## Screening crystals that contain calcium for a target formation energy

The question is which of 8 crystals that contain calcium has a formation energy of -1.81 eV/atom, to within 0.08 eV/atom. Candidates are calculated one after the other with MACE-MPA-0 in MACE 0.3.16. The starting point is the volume per atom of each candidate, taken from earlier calculations. The table lists them.

| candidate | structure | volume per atom (Å³) |
|---|---|---|
| CaZn10Cd | P6/mmm | 17.40 |
| CaMg2Hg3O6 | C2/m | 15.16 |
| Ba2Ca2MgPd3O8 | P4/mmm | 16.32 |
| Ca2SbPO6 | Fm-3m | 12.37 |
| Ca3Li3CdPb | R-3m | 28.02 |
| CaC2 | I4/mmm | 16.36 |
| Ca2HfSnO6 | P4/mmm | 13.62 |
| CaZn2O3 | I-4m2 | 14.07 |

Among crystals that contain calcium, the volume per atom and the formation energy mostly rise together, according to earlier results. The search uses this relation.

1. The search starts with CaC2, which gives -0.08 eV/atom.
2. The value exceeds the target, so the search moves to a smaller volume per atom. The next candidate, Ca2SbPO6, has 12.37 Å³. It yields -2.14 eV/atom.
3. Drawing a straight line through the two latest results gives a volume per atom of roughly 13.01 Å³. Among those left, Ca2HfSnO6 lies nearest, at 13.62 Å³. It yields -2.82 eV/atom.
4. For Ca2HfSnO6, the value moved the wrong way. The volume per atom alone does not determine the result. Further candidates are examined. Since the result is too low, a candidate with a larger volume per atom is chosen. Ba2Ca2MgPd3O8 has a volume per atom of 16.32 Å³ and gives -1.80 eV/atom.

This crystal meets the target of -1.81 eV/atom within the tolerance. Four runs were needed in total.